## Thickness of a film with (11-20) faces needed for a chosen electron affinity in MgZn3Se2S2 (P3m1)

For MgZn3Se2S2 (P3m1), we look for the thickness of a film with (11-20) faces that brings the electron affinity to 3.336 eV, to within 0.020 eV, using r2SCAN+D3(BJ)-ATM calculations in the unnamed plane-wave code. For the record, PBE was used to relax the crystal structures before these values were calculated. The available settings are limited to 4, 6, 8 and 10 Å.

We start at 8 Å, which gives 3.423 eV. The value is too high so far. One run is not enough to tell which direction helps, so we try 4 Å next, which gives 3.068 eV.

The target lies between the results at 4 Å and 8 Å, so the next run is at 6 Å, between the two. It gives 3.327 eV. That falls within tolerance, which finishes the search in three runs.